Target: a mean nearest-neighbour distance of 1.785 Å for Si3Ge3N8 (C2), within 0.001 Å. Setting to vary: biaxial strain in the (010) plane. Each value is calculated with SevenNet-l3i5 in SevenNet. Only -1.2, 0, +1.2 and +2.4 % can be used as settings.

The search begins at 0 %, where the value is 1.773 Å.
We try +1.2 % next, because the value is too low and stretching a crystal usually moves its atoms apart. The run gives 1.780 Å.
From the last two runs, a linear estimate gives about +2.1 %. The closest setting we can use is +2.4 %. This gives 1.786 Å.
This is within the tolerance. The search ends after three runs.